Finding the biaxial strain in the (001) plane that gives Al2In3P5 (I-4m2) a chosen mean nearest-neighbour distance

We seek the biaxial strain in the (001) plane at which Al2In3P5 (I-4m2) has a mean nearest-neighbour distance of 2.4435 Å, within 0.0020 Å. The calculations use PBEsol in VASP. The available settings are -2, -1, 0, +1 and +2 %. No others can be used.

We start at 0 %. The result is 2.4587 Å. The value so far is too high. We know that stretching a crystal usually moves its atoms apart. The next setting is therefore -2 %. It gives 2.4435 Å. This is within tolerance. The answer is -2 %, where the value is 2.4435 Å. The search used two runs.